This search looks for the biaxial strain in the (0001) plane at which the band gap of CaCN2 (R-3m) comes to 3.553 eV, to within 0.010 eV. PBE calculations, run in ABINIT. Before this step, each structure was relaxed with r2SCAN. Only -0.8, 0, +0.8 and +1.6 % are open for calculation.

At 0 % the result is 3.643 eV. Result too high, direction unknown. At +0.8 %: 3.578 eV.

The step went the right way but too little. At +1.6 % the result is 3.513 eV. No setting meets the target. +0.8 % and +1.6 % are neighbours, and 3.553 eV lies between their results, but neither result is within tolerance. The closest is +0.8 % at 3.578 eV. A straight line between the two results reaches 3.553 eV at about +1.11 %.